This search seeks the share of Sb replaced by As for which AlB4Sb5 (Imm2) has a volume per atom of 17.8 Å³, with a tolerance of 0.2 Å³. Each run is a PET-OMAD-S calculation performed in UPET 0.3.1. Within this study, a crystal can be evaluated at 0, 40, 60, 80 and 100 % only.

A first calculation is made at 80 % and returns 16.1 Å³. The value is too low. Since one run alone does not indicate the direction, a further calculation is performed at 100 %. It yields 15.2 Å³.

A straight line through the last two results reaches the target at about 42 %. The nearest available setting, 40 %, gives 17.8 Å³. This is within the tolerance around the target, and no further runs are needed. The search required three runs in total.